Which of the films with (110) faces has the ionisation energy we need

The question was which of 11 films with (110) faces has an ionisation energy of 4.87 eV, to within 0.06 eV. I calculated the ionisation energy for one candidate at a time with PBEsol in VASP 6.6.1.

Here are the band gaps of the candidates, as known from previous calculations:

| candidate | crystal structure | film | band gap (eV) |
|---|---|---|---|
| Ca2Ge3O8(110) | C2/m | 10.3 Å | 3.02 |
| LiTeH(110) | Pmc2_1 | 3.7 Å | 3.17 |
| InAs(110) | zinc blende | 19.4 Å | 0.34 |
| BSi2As(110) | I-42d | 3.6 Å | 0.22 |
| GaAlAs2(110) | Pmn2_1 | 3.6 Å | 0.28 |
| GaAgSe2(110) | I-42d | 4.2 Å | 2.22 |
| HfC(110) | zinc blende | 10.6 Å | 0.16 |
| GaCuSe2(110) | I-42d | 11.9 Å | 0.90 |
| KNaCl2(110) | – | 9 Å, Na at the surface | 4.13 |
| InCuSe2(110) | I-42d | 12.2 Å | 0.45 |
| In2SbAs(110) | – | 9 Å, As at the surface | 0.63 |

Among films with (110) faces, a larger band gap usually goes with a higher ionisation energy, at least in earlier results. That steered which candidates I picked. LiTeH(110) was calculated first and gave an ionisation energy of 5.29 eV. Since the result is above the target, I picked Ca2Ge3O8(110), whose band gap is smaller, at 3.02 eV. It came out at 6.43 eV. Ca2Ge3O8(110) went the wrong way, contrary to the rule of thumb, which shows that the band gap is not the whole story. With the result too high, I turned to InCuSe2(110), which has a smaller band gap (0.45 eV), and obtained 5.00 eV. A linear estimate based on the last two runs points to a band gap of about 0.22 eV, so I took BSi2As(110), whose band gap of 0.22 eV is the nearest remaining. It gave 4.83 eV. So this is the crystal in question, and the search ended after four runs.